The task is to find the strain along [11-20] under uniaxial stress at which the density of TaCrMo2N4 (P-6m2) reaches 10.57 g/cm³, within 0.01 g/cm³. PBEsol calculations in VASP provide the answer. The setup permits calculations at -2.25, -1.5, -0.75 and 0 % and at no other settings.

A first calculation at 0 % returns 10.43 g/cm³.

The current result is too low, and stretching a crystal usually lowers its density. The search therefore tries -1.5 % next and obtains 10.52 g/cm³.

From the last two runs, a linear estimate gives about -2.33 %. The closest setting is -2.25 %, and it gives 10.57 g/cm³.

The result lies within the tolerance, which ends the search after three runs.